The question here is which strain along [1-100] under uniaxial stress brings the transverse strain of SiGe (wurtzite) to -0.33 % within 0.04 %. It is answered with PET-MAD-S 1.6 calculations in UPET. At settings other than -2, -1, +1 and +2 %, no runs could be done.

At +1 %, the first calculation gives -0.22 %.

Up to this point the value was too high. It is known that a crystal that is stretched in one direction usually shrinks across it, so the search moved to +2 % and obtained -0.43 %.

Settings +1 % and +2 % are neighbours, and their results bracket -0.33 %. Since neither result falls within the tolerance, no setting was found. The closest result, -0.43 %, belongs to +2 %. A linear estimate places the target at about +1.5 %.